Among 10 crystals of four elements, the search is for a crystal with an effective hole mass of 1.8 mₑ, allowing 0.1 mₑ. Each candidate's effective hole mass is computed in turn with TPSS in VASP 6.6.1. The atomic positions and cell shapes come from a prior relaxation at the PBE level.

Previous calculations have established the band gap of all the candidates, which are summarised in the table below.

| candidate | band gap (eV) |
|---|---|
| Li2TaNbSe6 (R3) | 0.417 |
| Sc2ZrHfO7 (Cmc2_1) | 3.121 |
| AlGa2InAs4 (Cm) | 0.385 |
| LaFe2BiO6 (R3) | 0.497 |
| ZrHf2MoO8 (Amm2) | 0.994 |
| TaNbV2O10 (Amm2) | 1.577 |
| Hf2SiGeO8 (P-1) | 2.802 |
| Li2TaAsO6 (R3) | 2.825 |
| Li2TaPO6 (R3) | 3.688 |
| Al2InAs2P (Imm2) | 1.530 |

Earlier results for crystals of four elements show that those with a larger band gap mostly also have a larger effective hole mass, and this guides the choice among the candidates. For Li2TaAsO6, the first crystal examined, the result is 2.3 mₑ. Too high, then. Moving to a smaller band gap leads to TaNbV2O10 (1.577 eV), for which the calculation returns 1.8 mₑ. With this value close to 1.8 mₑ, the search has found its crystal after two runs.